Target: an effective electron mass of 0.11 mₑ, within 0.01 mₑ, among 14 crystals of space group I-4m2. Each candidate is calculated in turn with GLLB-SC in GPAW 26.7.0. The crystal structures had been relaxed with PBEsol before these calculations. Earlier calculations give the minimum direct gap for every candidate, as listed below.

```
candidate,minimum direct gap (eV)
Si2Ge3Sn,0.50
Mg3Te2S,4.20
Si3GeSn2,0.57
Zn2HgS3,2.02
MgZn2O3,3.47
Zn3Te2S,1.94
Al2GaSb3,1.29
BaLiGaP2,1.52
Ca4SbBr2N,3.33
MgZn2SeS2,3.56
Al2GaN3,5.09
MgScSe2I,3.78
Al2Ga5InN8,3.02
MgZn2S3,4.33
```

For crystals of space group I-4m2, earlier results link a larger minimum direct gap to a larger effective electron mass in most cases. The choice of candidates follows that trend.

Zn3Te2S was calculated first and gives 0.13 mₑ. Too high. Moving to a smaller minimum direct gap, the next candidate is Al2GaSb3 (1.29 eV), which gives 0.11 mₑ. The crystal meets the requirement, so no further candidates are checked. Total: two runs.